Runs with HSE06@PBE in GPAW determine the shear strain between [1-100] and [0001] at which GeSnTeS (R3m) has a band gap of 0.530 eV, within 0.005 eV. The crystal structures come from an earlier relaxation with a different method, r2SCAN+rVV10. Only the settings 0, +1.12, +2.25 and +3.38 % are available for this search.

The search begins at 0 %, which yields 0.563 eV. The first result, from a setting at the end of the range, lies above the target. The remaining settings all lie on one side, and the search picks +2.25 % from them. This run returns 0.493 eV. A straight line through the last two runs reaches the target at about +1.1 %. The nearest available setting is +1.12 %, and it gives 0.528 eV. This result is close enough to 0.530 eV, and the search ends after three runs.